For HfSiO4 (Cmmm), we seek the shear strain between [010] and [100] at which the effective hole mass comes to 1.69 mₑ within 0.01 mₑ, using PBEsol calculations in VASP. Calculations are available only at 0, +1.5, +3 and +4.5 %, so the answer must be chosen from these settings.

The search begins at 0 % with a value of 1.65 mₑ. A value below the target at the extreme first setting leaves only the settings on one side. Of these, +3 % comes next and yields 1.73 mₑ. The last two points, joined by a straight line, meet the target at roughly +1.5 %. The closest available setting is +1.5 %, with a result of 1.67 mₑ. No available setting meets the target. The results for +1.5 % and +3 %, which are neighbouring settings, bracket 1.69 mₑ, but neither lies within the tolerance. The closer is +1.5 %, with 1.67 mₑ, and a straight line between the two results reaches 1.69 mₑ at about +2.0 %.